## Which strain along [0001] under uniaxial stress gives Sb2Te2Se (R-3m) the volume per atom I wanted

The question is at which strain along [0001] under uniaxial stress the volume per atom of Sb2Te2Se (R-3m) reaches 30.1 Å³, within 0.1 Å³. I answered it with LDA calculations in CP2K. The only settings I can do runs at are 0, +1.2, +2.4 and +3.6 %.

I started at 0 % and got 29.5 Å³. At this point the value is too low. Since stretching a crystal usually gives it more volume, I moved to +2.4 %, which gave 29.9 Å³.

From a linear estimate on the last two runs, the target should be at about +3.6 %. I went with +3.6 %, the nearest option, and it gives 30.1 Å³. Since this is within the tolerance, I ended the search here.

Here are all the runs I just described, in the order I made them:

```
strain (%)  volume per atom (Å³)
0                           29.5
2.4                         29.9
3.6                         30.1
```